Question: at which biaxial strain in the (100) plane does the minimum direct gap of SiGeN2O (P2_1) reach 3.96 eV, within 0.04 eV? Calculations with PBEsol+D3(BJ) in GPAW answer it. The geometries are those relaxed beforehand with PBE. Runs are possible only at -3, -1.5, 0, +1.5 and +3 %.

A run at 0 % opens the search with 3.62 eV. That is too low. One run does not show which way to go, so a second run follows at +3 %. It gives 3.13 eV. A linear estimate places the target at about −2.1 %. Since −1.5 % is the nearest available setting, the next run uses it and gives 3.81 eV. A straight line through the last two results puts the target at roughly −2.5 %. At −3 %, the nearest setting available, the value is 3.95 eV. The result is close enough to the target of 3.96 eV. The search stops here.